Finding the pressure that gives ZnBeS2 (P-4m2) a wanted basal-plane lattice thermal conductivity at 300 K

We want the basal-plane lattice thermal conductivity at 300 K of ZnBeS2 (P-4m2) to be 33.2 W/(m K), within 0.3 W/(m K), and vary the pressure to get there. The calculations use PBEsol in VASP 6.6.1. Possible runs are restricted to the settings 0, 1.5, 3 and 6 GPa.

Run 1 is at 6 GPa. It gives 39.8 W/(m K). Next run: 3 GPa, which gives 37.9 W/(m K). It was chosen because the first run used a setting at one end of the range and gave too high a value, so all remaining candidates lie on one side. The value came closer but is still short of the target, so we continue to 1.5 GPa and get 35.9 W/(m K). A linear estimate through the two latest runs points to about -0.5 GPa. Taking the nearest setting, 0 GPa, we obtain 33.3 W/(m K). Since this lies within the tolerance, the setting is accepted and the search ends.

For reference, here are the runs described above, listed in the order they were done.

| pressure (GPa) | basal-plane lattice thermal conductivity at 300 K (W/(m K)) |
|---|---|
| 6 | 39.8 |
| 3 | 37.9 |
| 1.5 | 35.9 |
| 0 | 33.3 |